Which of 8 crystals of space group P3m1 has an effective hole mass of 0.598 mₑ, within 0.009 mₑ? The effective hole mass is calculated for one candidate at a time with GLLB-SC in GPAW. The crystal structures were relaxed beforehand with a different method, HSE06. The table below lists the minimum direct gap for each candidate. These values come from earlier calculations.

| candidate | minimum direct gap (eV) |
|---|---|
| ZnSnPbSe3 | 2.04 |
| AgGaS2 | 2.10 |
| ZnCdPbSe3 | 2.21 |
| GaInP2 | 1.16 |
| MgZnPbSe3 | 2.57 |
| MgCdS2 | 3.63 |
| ZnBePbSe3 | 1.81 |
| ZnHgPbSe3 | 1.44 |

Earlier results for crystals of space group P3m1 show that those with a larger minimum direct gap mostly have a larger effective hole mass. This rule guides the choice of the next candidate.

We start with ZnBePbSe3, which gives 0.457 mₑ. The value is short of the target, so a crystal with a larger minimum direct gap comes next. For MgZnPbSe3, with 2.57 eV, the result is 0.730 mₑ. Linear estimate from the last two results: minimum direct gap about 2.20 eV. The nearest remaining candidate, ZnCdPbSe3 at 2.21 eV, gives 0.686 mₑ. The value exceeds the target, so a crystal with a smaller minimum direct gap comes next. For ZnSnPbSe3, with 2.04 eV, the result is 0.604 mₑ. No further crystals need to be checked, because this result is within the tolerance. This crystal is the one that was looked for.